## Selecting a crystal from crystals of space group Pmmm by its formation energy

The formation energy of 10 crystals of space group Pmmm is to be calculated with PBE in GPAW, one candidate at a time, until one meets −2.311 eV/atom within 0.090 eV/atom. The mean atomic mass is already known for every candidate and is listed in the table below.

```
candidate  mean atomic mass (u)
HfCrGa4                      85
TiTa7C8                      88
Ta2AgAu                     167
NbWO4                        57
TiGeO4                       31
Ba3SrBiSb                   138
RhIr                        148
YAl2N3                       31
NbCoNiRu                     78
Ba3HfF10                     56
```

Earlier results for crystals of space group Pmmm show that those with a higher mean atomic mass mostly have a higher formation energy, and this guided the choice of candidates.

We begin with Ta2AgAu, which gives 0.159 eV/atom. The result is above the target, so NbCoNiRu, with a lower mean atomic mass of 78 u, is calculated next and gives −0.216 eV/atom. The value exceeds the target, so the next candidate has a lower mean atomic mass. This is TiGeO4, with 31 u, and it gives −2.290 eV/atom. This is the crystal that was sought, and the search ends here.